Finding a crystal with a wanted mean nearest-neighbour distance among crystals that contain oxygen

In this example, the question is which of 11 crystals that contain oxygen has a mean nearest-neighbour distance of 2.19 Å, within 0.02 Å. We calculate the mean nearest-neighbour distance for one candidate at a time, using r2SCAN in VASP.

As a starting point, the known mean atomic mass of every candidate is listed in the table below.

| candidate | structure | mean atomic mass (u) |
|---|---|---|
| HfTiGe2O8 | C2/m | 42 |
| HfSn2Pb3O9 | Cmmm | 79 |
| Ba3SrTaNbO9 | P3m1 | 61 |
| LaYCu2Te2O2 | P4mm | 80 |
| Sc4ZrHfO10 | Amm2 | 38 |
| Ca2TiSnO6 | Fm-3m | 34 |
| Sr3Si6N2O12 | P-3 | 28 |
| Ti2SnPb3O9 | Pmm2 | 65 |
| La2SO2 | P-3m1 | 68 |
| Ba3Ca3GaBiO2 | P-4m2 | 84 |
| MnO | wurtzite | 35 |

Earlier results for crystals that contain oxygen show that those with a higher mean atomic mass mostly have a larger mean nearest-neighbour distance. We can use this to guide the choice. As a first try, HfTiGe2O8 gives 1.92 Å. That falls short, so the next candidate is Ba3SrTaNbO9, with a higher mean atomic mass of 61 u. Its result is 2.18 Å. That value is close enough to the target of 2.19 Å, and this crystal is the one the search was after. It took two runs.